Which of these 9 crystals that contain silver has a density of 5.75 g/cm³, within 0.20 g/cm³? To find out, I calculate the density for one candidate at a time with MACE-MPA-0 in MACE. We already know the mean atomic mass of all the candidates. They are listed here:

| candidate | mean atomic mass (u) |
|---|---|
| NaAl3Ag2O6 (C2/m) | 34.6 |
| ErCoAgB2 (I-4m2) | 71.1 |
| LiMg2Ag3 (P-3m1) | 63.2 |
| NiAg2Ru (R3m) | 93.9 |
| ScAlAg2 (Heusler) | 71.9 |
| Cu2AgSn (F-43m) | 88.4 |
| InAg (P3m1) | 111.3 |
| Na2AgSn (P6_3/mmc) | 68.1 |
| Ag5Hg4 (I4/mmm) | 149.1 |

What helps here is that, for crystals that contain silver, earlier results show a higher mean atomic mass mostly going with a higher density. I picked candidates on that basis.

First came NaAl3Ag2O6. Its density came out at 5.39 g/cm³.

That is too low, so the next candidate has a higher mean atomic mass: LiMg2Ag3, with 63.2 u. It gave 5.87 g/cm³.

That matches the target of 5.75 g/cm³ within the tolerance, so this is the crystal I was looking for. It took two runs to find it.